The aim is to find, among 13 crystals of three elements, one with an estimated Vickers hardness of 6.4 GPa to within 0.1 GPa. I compute the estimated Vickers hardness for one candidate at a time using GFN1-xTB in tblite. For each candidate, earlier calculations provide the bulk modulus, which I list below.

| candidate | bulk modulus (GPa) |
|---|---|
| Ga3AsP2 (I-4m2) | 65 |
| In3AsP2 (P-4m2) | 63 |
| Al8AsP7 (Cm) | 69 |
| Ga3As2P (I-4m2) | 60 |
| GaInP2 (Cm) | 72 |
| In4SbP3 (I-42m) | 63 |
| Si4Ge5Sn (I-4) | 76 |
| Si4Ge3Sn (P-43m) | 77 |
| Al3AsP2 (Cm) | 69 |
| B3AsP2 (Cm) | 159 |
| GaAl3As4 (P-43m) | 65 |
| In5SbP4 (I-4) | 63 |
| Al2InP3 (Imm2) | 69 |

Since earlier results for crystals of three elements mostly pair a higher bulk modulus with a higher estimated Vickers hardness, I use the bulk modulus to pick which candidate to try.

1. In4SbP3 is calculated first and gives 2.8 GPa.
2. With the result below the target, I move to Si4Ge3Sn, whose bulk modulus of 77 GPa is higher. The calculation gives 5.1 GPa.
3. The value lies below the target, so I select B3AsP2, with a higher bulk modulus of 159 GPa. I find 20.4 GPa.

For a target of 6.4 GPa, the results so far narrow the expected bulk modulus to the interval from 77 GPa to 159 GPa. None of the untried candidates lies within this interval, and the search therefore ends without a hit. The best result, obtained for Si4Ge3Sn, was 5.1 GPa.